Using PBE+D3 in CP2K, we calculate the electron affinity of 8 films that contain tellurium one at a time until one reaches 4.018 eV, within 0.020 eV. Before these calculations, the crystal structures had been relaxed with PBEsol.

Earlier calculations provide the band gap for all of the candidates, summarised in the table that follows.

```
candidate,crystal structure,film,band gap (eV)
Hg6Te5Se(010),Cm,6.8 Å,0.78
Zn3Cd2Te2S3(11-20),R3m,8.2 Å,1.62
HgTe(100),zinc blende,11.5 Å,0.70
CdHgTeSe(11-20),R3m,8.9 Å,1.03
Cd2TeSe(11-20),R3m,8.9 Å,1.42
Mg2Zn2TeSe3(11-20),–,"8 Å, Te at the surface",2.21
ZnHg2Te2S(010),Imm2,4.4 Å,1.08
Zn2Cd2TeSe3(010),Cm,6.3 Å,1.86
```

Earlier results for films that contain tellurium show that those with a larger band gap mostly have a smaller electron affinity. This trend guides the choice among the candidates. A first calculation on Hg6Te5Se(010) yields 4.070 eV. Being above the target, this result leads us to CdHgTeSe(11-20), which has a larger band gap of 1.03 eV. The calculation returns 4.138 eV. The value for CdHgTeSe(11-20) went away from the target rather than toward it. Clearly the band gap is not the whole story, and the search continues. Since the value is too high, we move to a crystal with a larger band gap, namely Cd2TeSe(11-20) at 1.42 eV. Its result is 4.024 eV. That crystal meets the target within the tolerance, so the search concludes here, having taken three runs.